## Selection from crystals of space group Cm that contain sulfur by formation energy

Which of 11 crystals of space group Cm that contain sulfur has a formation energy of −0.78 eV/atom, within 0.04 eV/atom? Candidates were calculated one at a time with PBE in GPAW 26.7.0. Known values of the mean atomic mass for the candidates were as follows:

| candidate | mean atomic mass (u) |
|---|---|
| CsRbAu6S4 | 127.37 |
| Zn3Cd5S8 | 63.42 |
| Zn6Te5S | 88.53 |
| Mg6Te3Se2S | 59.89 |
| Li6La2SeC2S | 37.88 |
| Pb3TeSeS | 143.37 |
| MgMnS2 | 35.84 |
| Ge2Sb2Te2Se2S | 92.66 |
| Tl3SeS2N | 110.03 |
| Zn4Be2Cd3Hg3S12 | 66.80 |
| Lu4S5O | 87.62 |

Among crystals of space group Cm that contain sulfur, earlier results had shown that the formation energy was mostly higher where the mean atomic mass was higher. The candidates were picked with this in mind. Zn6Te5S came first and gave a formation energy of −0.49 eV/atom. Since the value exceeded the target, Zn4Be2Cd3Hg3S12, with its lower mean atomic mass of 66.80 u, was taken next, giving −0.59 eV/atom. Too high, so the search moved to a lower mean atomic mass, choosing Mg6Te3Se2S at 59.89 u. It gave −1.07 eV/atom. From the last two results, a linear estimate placed the target near a mean atomic mass of 64.06 u. The candidate closest to this, Zn3Cd5S8 with 63.42 u, gave −0.70 eV/atom. No untried candidate was found with a mean atomic mass between 59.89 u and 63.42 u, the range in which the results and the search rule placed the wanted crystal. The nearest value recorded was −0.70 eV/atom, for Zn3Cd5S8. The search was closed at that point.